Task: find which of 13 point defects in crystals that contain carbon has a maximum gap near the Fermi level of 0.56 eV, within 0.10 eV. Maximum gap near the Fermi level is calculated one candidate at a time with r2SCAN in GPAW. Earlier calculations provide the following changes in volume per atom for the candidates.

```
candidate  crystal structure                                                                defect  change in volume (%)
ScAl3C3             P6_3/mmc                                            Sn-doped, cell of 42 atoms                 1.471
CaCd2C3N6               C2/m                                                               16.7% O                 8.598
Si5Ge2C                  I-4                                            As-doped, cell of 32 atoms                 0.041
ZrSiC2                   R3m                                            Ga-doped, cell of 28 atoms                 1.280
Na2PdC2                P-3m1  Sr-doped, −1.2% biaxial strain in the (0001) plane, cell of 30 atoms                -0.052
SnC              zinc blende                                            Al-doped, cell of 32 atoms                -1.577
CaH2CClO3               C2/m                                            Te-doped, cell of 32 atoms                 4.064
MgCdC2O6                 R-3                                            Ca-doped, cell of 40 atoms                 3.853
SiGe5C6                 P31m                                                                20% Al                 0.713
C                    diamond                                             P-doped, cell of 32 atoms                 4.806
SiC              zinc blende                                            Ga-doped, cell of 32 atoms                 1.373
Si2GeC                 I-42d                                             P-doped, cell of 32 atoms                -1.178
Ti2Si3C5                P3m1                                             V-doped, cell of 30 atoms                -0.921
```

Earlier results for point defects in crystals that contain carbon show that those with a larger change in volume per atom mostly have a larger maximum gap near the Fermi level. This guides the choice of the next candidate.

The first candidate is Sr-doped Na2PdC2, with a maximum gap near the Fermi level of 1.04 eV. To bring the value down, P-doped Si2GeC (change in volume per atom -1.178 %, so smaller) is tried: 0.56 eV. This is close enough to 0.56 eV. The crystal sought has been found after two runs.